Looking for the biaxial strain in the (001) plane that gives Al2CuRh (P4/mmm) a mean nearest-neighbour distance of 2.5804 Å (within 0.0010 Å). Using PBEsol in VASP 6.6.1. Settings are limited to -2, -1, 0, +1 and +2 %. Other values cannot be run.

At 0 % the value is 2.5683 Å. So far the value is too low. We know that stretching a crystal usually moves its atoms apart. That points to +1 %, which gives 2.5737 Å. A line through the last two points hits the target near +2.2 %. Closest option is +2 %. Got 2.5806 Å. The result is within the tolerance. The search is finished after three runs.